The task: find, among 11 crystals of space group C2/m that contain tin, a crystal whose shear modulus is 24.6 GPa within 3.0 GPa. We run PBEsol in VASP, one candidate at a time.

Earlier calculations give the formation energy of each candidate. The table below lists them.

\begin{tabular}{lr}
\hline
candidate & formation energy (eV/atom) \\
\hline
Sr2HfSnO6 & -2.94 \\
Na2ZnSnO4 & -1.71 \\
GeSn2Te4 & -0.15 \\
GeSn2Se4 & -0.31 \\
GeSn2Te2Se2 & -0.22 \\
GeSn & 0.09 \\
BaSn2PbS4 & -0.88 \\
Si2GeSnO8 & -2.21 \\
CdCu2SnO4 & -1.08 \\
HfTiSn2O8 & -2.57 \\
Sr4TiSnO8 & -2.84 \\
\hline
\end{tabular}

For crystals of space group C2/m that contain tin, earlier results point to a pattern: when the formation energy is higher, the shear modulus is mostly lower. We choose candidates with that in mind.

The first calculation, for Na2ZnSnO4, gives a shear modulus of 59.6 GPa. Too high. We move to a higher formation energy and take CdCu2SnO4, with -1.08 eV/atom, which gives 32.2 GPa. Fit a straight line to the last two results and the target falls at a formation energy of roughly -0.91 eV/atom. We take BaSn2PbS4, with -0.88 eV/atom, and get 25.4 GPa. So this crystal is the one we were looking for.